Identifying which of the crystals of space group P6/mmm meets a set elastic constant C44

Calculations with MACE-MPA-0 in MACE 0.3.16 were run on one candidate at a time to find which of 14 crystals of space group P6/mmm had an elastic constant C44 of 23.47 GPa, within 2.00 GPa.

The following values of formation energy, one per candidate, came from earlier calculations.

```
candidate	formation energy (eV/atom)
LaEuAl6Ru4	-0.49
GaRh3Ge2	-0.45
MnIrGe2	-0.07
BaGe5	-0.16
GaIr3Ge2	-0.20
CoRuSn2	-0.01
FeNiSn2	-0.10
Cu2Mo	0.25
MgCo6Si6	-0.42
CdCo	0.32
CoAgRu2	1.15
GaCo3Ge2	-0.27
CoCu2Ag	0.54
In2Ni3Sn	-0.22
```

In earlier results for crystals of space group P6/mmm, a lower elastic constant C44 was mostly found where the formation energy was higher. This trend guided the search.

GaIr3Ge2 was calculated first and gave 48.19 GPa. Since the last result exceeded the target, CdCo was tried next, as its formation energy of 0.32 eV/atom was higher. It gave 23.25 GPa. The tolerance was met with this crystal, and the search ended.